### Ta2O5 (Cmmm): finding the biaxial strain in the (001) plane that gives the wanted strain normal to the plane

Our target is a strain normal to the plane of -0.158 % for Ta2O5 (Cmmm), within 0.030 %. We vary the biaxial strain in the (001) plane and calculate each setting with PBE in CP2K. We restrict the search to -3, -1.5, +1.5 and +3 %, since the setup allows runs at these settings only.

The first result is 0.169 %, at -1.5 %.

The result so far is too high. Since a crystal that is stretched in a plane usually gets thinner across it, the search moves to +1.5 %, which gives -0.165 %. The result matches -0.158 % within the tolerance, and the search stops after two runs.